Which of these 13 crystals of 5 elements has an effective electron mass of 0.232 mₑ, to within 0.050 mₑ? We work through them one at a time with PBEsol in VASP 6.6.1. We did not relax the structures again here. They come from an earlier relaxation with PBE.

Before starting, it helps to have the band gap of each candidate at hand. These values come from earlier calculations:

| candidate | structure | band gap (eV) |
|---|---|---|
| BaSrCa2Ti4O12 | I4/mmm | 1.73 |
| Cs2SnPbICl5 | Pmmm | 1.11 |
| Ga4Tl4TeSe6S | Amm2 | 0.51 |
| InCd2SbS4Br2 | Cm | 1.24 |
| Cs2SnPbI3Cl3 | Pmmm | 0.97 |
| ZrHfSiGeO8 | Pm | 3.72 |
| ZrHfSiGeO8 | I-4 | 3.95 |
| Al5GaInAs6P | Cm | 1.07 |
| Ga4Au4TeSe6S | Amm2 | 0.59 |
| YSc2AlIn2N6 | C2 | 1.52 |
| YSc2Al2GaN6 | C2 | 1.13 |
| NbVZnCdO7 | P1 | 2.81 |
| HfSiGeSnO8 | P-1 | 1.85 |

Earlier results tell us that for crystals of 5 elements, the effective electron mass is mostly larger when the band gap is larger. That guides the choice here. We start with BaSrCa2Ti4O12, which gives 0.552 mₑ. Too high. The next candidate is Cs2SnPbI3Cl3, with a smaller band gap of 0.97 eV, and it gives 0.194 mₑ. This is within the tolerance, so the search ends with this crystal after two runs.